We are given 11 crystals that contain nitrogen. We look for one whose elastic constant C44 equals 58.9 GPa to within 7.0 GPa. Each candidate is calculated separately with LDA in SIESTA. We already know the volume per atom for every candidate from earlier calculations. They are collected in the following table.

```
candidate,structure,volume per atom (Å³)
YIn3N4,Pm-3m,12.888
InBPN,R3m,13.585
B2PN,R3m,8.600
Zr3HfN4,Pm-3m,11.560
MgGeN2,P3m1,11.896
WMoN2,P6_3/mmc,9.791
Nb4C3N,Pm-3m,10.770
HfN,NiAs type,11.142
CaCN2,R-3m,13.816
GaN,rock salt,9.298
NbN,WC type,10.547
```

Earlier results give us a guide for crystals that contain nitrogen. In them, the volume per atom and the elastic constant C44 mostly move in opposite directions. So a larger volume per atom points to a lower elastic constant C44. The search begins with GaN, which gives 232.5 GPa. That value is too high. A larger volume per atom should help, so we try YIn3N4 (12.888 Å³). The result is 120.5 GPa. This is too high. So we choose a crystal with a larger volume per atom: CaCN2, with 13.816 Å³. It gives 0.6 GPa. The linear estimate gives a volume per atom of 13.365 Å³. The best match left is InBPN, at 13.585 Å³. The calculation gives 55.5 GPa. The tolerance is met. We have found the crystal after four runs.